Calculations with SevenNet-0 in SevenNet were used to locate the strain along [001] under uniaxial stress at which the mean nearest-neighbour distance of LaAl2BiO6 (I-42m) came to 2.0304 Å, within 0.0005 Å. Only the settings -1.5, -1, -0.5 and 0 % were available for the calculations.

A first calculation was performed at 0 % and yielded 2.0338 Å. The next step followed from the fact that stretching a crystal usually moves its atoms apart. Given that the value so far was too high, −1 % was evaluated and produced 2.0270 Å.

A linear estimate from the last two runs placed the target near −0.50 %. The run at −0.5 %, the closest available setting, yielded 2.0303 Å. The target of 2.0304 Å was thus met within the tolerance, and no further runs were made.